### Setting biaxial strain in the (100) plane to reach a chosen density in HfTi3Si8 (Amm2)

For HfTi3Si8 (Amm2), the question is which biaxial strain in the (100) plane yields a density of 5.471 g/cm³, within 0.010 g/cm³. The answer is sought through PBEsol calculations performed with VASP. Only the settings -3, -2, -1 and 0 % are accessible to the calculations.

Starting at -1 %, the value obtained is 5.317 g/cm³. At this stage the result is too low. It is known that stretching a crystal usually lowers its density. The search therefore moves to -3 %, where the value is 5.471 g/cm³. The target is thereby reached within the tolerance, which ends the search after a total of two runs.